For Si (P6_3/mmc), the thickness of a hydrogen-capped film with (0001) faces is varied until the band gap comes to 0.8 eV within 0.1 eV. Method: PBEsol, program: VASP 6.6.1. Only the settings 6.3, 9.5, 12.6 and 15.8 Å are available for calculation.

Starting at 15.8 Å, a value of 0.5 eV is found. Since the first run, at the outermost setting, came out too low, the search is confined to the settings on one side of it. The next run, at 9.5 Å, gave 0.8 eV. This is within the tolerance, and the search ends.